## Screening of crystals that contain lead for effective hole mass

Which of 12 crystals that contain lead has an effective hole mass of 0.28 mₑ, within 0.03 mₑ? To answer this, the effective hole mass is calculated for one candidate at a time with PBE in GPAW. Earlier calculations give the band gap of each candidate, as listed below.

```
candidate      structure  band gap (eV)
K2Pb2SbP            P3m1           0.31
MgPb2TeSe2         P-3m1           0.49
Cs2GePbCl6        P4/mmm           1.36
Mg3Sn2PbSe3S3         Cm           0.57
SnPb4Te4Se          Imm2           0.42
CsPbI2Cl            Pmmm           2.37
Pb3TeSeS            Imm2           0.36
Zn3Pb5SeS7          P3m1           0.73
WPbO4             P2_1/c           2.60
TiSnPb2O6           Imm2           2.45
CdPbSe2             R-3m           0.43
CsPbBr2Cl         P4/mmm           1.76
```

Among crystals that contain lead, a larger band gap has mostly gone with a larger effective hole mass in earlier results. The choice of candidate follows this. The search starts with Zn3Pb5SeS7, whose effective hole mass is found to be 1.72 mₑ. Since the result exceeds the target, the next candidate is Pb3TeSeS, with a smaller band gap of 0.36 eV. Its result is 0.13 mₑ. The last two results, on a straight line, point to a band gap near 0.39 eV. Among the candidates not yet calculated, SnPb4Te4Se (0.42 eV) lies nearest and gives 0.10 mₑ. The result for SnPb4Te4Se moved away from the target, against the rule of thumb, so the band gap is not all that determines the outcome. The search continues. A larger band gap is needed after this low result, and Mg3Sn2PbSe3S3, at 0.57 eV, is calculated next, giving 0.28 mₑ. That crystal meets the target of 0.28 mₑ, and the search stops here.